We look for a density of states near the Fermi level of 0.51 states/eV per atom, within 0.05 states/eV per atom, among 10 crystals that contain iron. Each candidate is calculated separately. The method is RPBE, the program Quantum ESPRESSO. We did not relax the structures again. They had been relaxed with PBE before.

The known values of the mean atomic mass are these:

| candidate | structure | mean atomic mass (u) |
|---|---|---|
| TiFeO3 | R-3 | 30.34 |
| MnFe3CoPd3 | Pmm2 | 75.08 |
| FeRuBi2O6 | Cm | 67.09 |
| FeSe | rock salt | 67.41 |
| Fe3Co2Pt | P4/mmm | 80.08 |
| Fe3Co2Ni | P4/mmm | 57.35 |
| FeSe | wurtzite | 67.41 |
| LaFeSO2 | P4/mmm | 51.76 |
| FeSe | NiAs type | 67.41 |
| FeNi2 | Cmmm | 57.74 |

We choose the next candidate with a rule from earlier results. For crystals that contain iron, the density of states near the Fermi level is mostly higher when the mean atomic mass is higher.

First we calculate TiFeO3. Its density of states near the Fermi level is 0.44 states/eV per atom. The result is too low. A crystal with a higher mean atomic mass should help. We choose LaFeSO2, at 51.76 u, and get 0.54 states/eV per atom. The result is close enough to 0.51 states/eV per atom, and the search stops here.